**Finding a target quasiparticle mass enhancement among crystals of space group P4/mmm**

The task was to find a crystal with a quasiparticle mass enhancement of 1.0, within 0.1, among 10 crystals of space group P4/mmm. Calculations used PBEsol+DMFT in w2dynamics 1.1.5 on the bands of Quantum ESPRESSO 7.5, one crystal after another. A prior relaxation with PBEsol supplied the crystal structures. DMFT describes the paramagnet at 600 K.

Each candidate had a maximum lasting d-shell moment from previous calculations. These values are listed below.

| candidate | max. lasting moment of a d shell (μB) |
|---|---|
| GaCo4Ru3 | 0.363 |
| SrCuO2 | 0.167 |
| Co2NiPt | 1.197 |
| Sc2AlCo | 0.444 |
| Sc2InCo | 0.448 |
| HfAlPd2 | 0.016 |
| Sc2GaCo | 0.452 |
| Ga2CoNi | 0.186 |
| Co2NiAg | 1.470 |
| NiPt2Sn | 0.151 |

We relied on a trend seen in crystals of space group P4/mmm. Where the maximum lasting d-shell moment was larger, the quasiparticle mass enhancement was mostly larger too. The next candidate was picked on that basis. First came GaCo4Ru3. Its quasiparticle mass enhancement was 1.5. Too high. The next candidate needed a smaller maximum lasting d-shell moment. NiPt2Sn had 0.151 μB and gave 1.5. Above the target. A crystal with a smaller maximum lasting d-shell moment was needed. We took HfAlPd2 (0.016 μB), which gave 1.0. This was the crystal we were looking for. The search stopped.